Locating the pressure at which TiSnSeO2 (Pmm2) reached the desired density

For TiSnSeO2 (Pmm2), the aim was to find the pressure at which the density came to 5.4 g/cm³, to within 0.1 g/cm³. This was done by calculations with PBEsol, using GPAW 26.7.0. Calculations could be performed at 0, 5, 10, 15 and 20 GPa, and at these settings alone.

The value obtained in the first run, at 5 GPa, was 6.0 g/cm³.

The value obtained so far was too high. Since pressure raises the density, the next run used 0 GPa, which gave 5.4 g/cm³.

This result met the target of 5.4 g/cm³ within the tolerance, which ended the search after two runs.